Search for the biaxial strain in the (100) plane that brings the mean nearest-neighbour distance of ZnGeN2 (Pna2_1) to 1.913 Å, within 0.001 Å, using PET-OMat-S calculations in UPET 0.3.1. Only -1.5, -1, -0.5 and 0 % can be run, and nothing else is available.

Began at 0 % and got 1.920 Å. The result is too high, and stretching a crystal usually moves its atoms apart. Moved to −0.5 % accordingly, which gives 1.916 Å. A straight line through the last two runs reaches the target at about −0.87 %. Nearest available setting is −1 %, which gives 1.912 Å. Inside the tolerance, so search finished. Total: three runs.